What pressure brings the lattice parameter a of Ru (hcp) to 2.724 Å? We accept anything within 0.001 Å and find it with PBE calculations in CP2K. Keep in mind that runs are possible only at 0, 2.5, 5 and 10 GPa, and at no other setting.

The first run is at 2.5 GPa, and it gives 2.717 Å.

Here the physics tells us where to go: pressure usually shortens the lattice parameters. Our value is too low, so we step to 0 GPa and get 2.724 Å. Close enough, so no further runs are needed.